Aim: to find the share of I replaced by Cl at which the lattice parameter c of Ag5PS4I2 (Amm2) reaches 6.420 Å, within 0.030 Å. Method: r2SCAN calculations in the unnamed code. The available settings are limited to 0, 25, 50, 75 and 100 %, and each run uses one of these.

First setting: 75 %. Result: 6.348 Å. The value falls short of the target, and one run does not show which way to go, so 100 % is tried next. It gives 6.205 Å. Since the last step increased the distance to the target, the search turns to the other side, at 50 %, where the result is 6.485 Å. No setting meets the tolerance. The target of 6.420 Å lies between the results for the neighbouring settings 50 % and 75 %, but neither result is close enough. The nearer is 50 %, with 6.485 Å. A straight line between the two results reaches the target at about 62 %.